The strain normal to the plane of GaAlN2 (P4/mmm) as the biaxial strain in the (001) plane is varied

Our question concerns GaAlN2 (P4/mmm): what biaxial strain in the (001) plane brings its strain normal to the plane to -0.76 %, give or take 0.10 %? To find out, we run PBEsol calculations in VASP 6.6.1. Keep in mind that runs are available only at -1.6, -0.8, +0.8 and +1.6 %, so the answer has to be one of these values.

The first calculation, at -1.6 %, yields 1.47 %.

Our current result is too high, and we know that a crystal that is stretched in a plane usually gets thinner across it. This tells us which side of the range to search, and the next run, with +0.8 %, gives -0.69 %. The result is within the accepted tolerance, so we can stop.